**Crystals that contain ruthenium: screening for a target volume per atom**

Target for this search: a volume per atom of 14.7 Å³, within 0.8 Å³, among 8 crystals that contain ruthenium. The candidates are calculated one by one with PBE in VASP 6.6.1.

The candidates and their known values of the mean atomic mass are listed below.

| candidate | structure | mean atomic mass (u) |
|---|---|---|
| Ga3RuMo | Pm-3m | 81.2 |
| RuBr4 | P6/mmm | 84.1 |
| Ta2Ru | I4/mmm | 154.3 |
| SrDy3Ru | P6/mmm | 135.2 |
| Mn2RuN3 | P-6m2 | 42.2 |
| RuB4As | F-43m | 36.5 |
| RuB3 | Fm-3m | 33.4 |
| Hf2RuGe3 | P-4m2 | 112.7 |

Previous results for crystals that contain ruthenium point to a common tendency, namely that a higher mean atomic mass mostly accompanies a larger volume per atom. This informs the choice.

The search began with RuB3. Its volume per atom came out as 8.3 Å³.

The value lies below the target. The next calculation was for Ga3RuMo, which has a higher mean atomic mass (81.2 u), and the result was 21.4 Å³.

Too high. Following the rule of thumb, Mn2RuN3 was chosen next for its lower mean atomic mass of 42.2 u, and it gave 13.8 Å³.

The search ends here without a match. On the results so far and the rule that guided the search, the wanted crystal should have a mean atomic mass between 42.2 u and 81.2 u, yet none of the untried candidates falls in that range. The closest result was that of Mn2RuN3, at 13.8 Å³.